The question addressed here is at which biaxial strain in the (11-20) plane the volume per atom of Ti (P6/mmm) reaches 15.70 Å³, within 0.03 Å³. It is answered by LDA calculations in the unnamed code. Runs can be performed at -1.6, -0.8, 0, +0.8 and +1.6 % and at no other settings.

The first run, at 0 %, gives 15.84 Å³. The current value is too high. It is known that stretching a crystal usually gives it more volume. The search therefore moves to -0.8 %, which yields 15.70 Å³. With this result inside the tolerance, the search ends.